### Finding the biaxial strain in the (0001) plane that gives AlIn3As3N (P3m1) a chosen density

For AlIn3As3N (P3m1), what biaxial strain in the (0001) plane gives a density of 5.452 g/cm³ within 0.010 g/cm³? Calculations with r2SCAN, done in VASP, will tell us. Only a fixed set of settings is available for the runs, namely -1.2, 0, +1.2 and +2.4 %.

A first run at 0 % returns 5.368 g/cm³.

The result so far is too low. Since stretching a crystal usually lowers its density, the next setting should lie on the side that corrects this, so we ran −1.2 %, which gave 5.455 g/cm³.

That is close enough to the target of 5.452 g/cm³, and no further runs were needed. In total the search took two runs.

For exactly 5.452 g/cm³, interpolation between the runs points to roughly −1.16 %.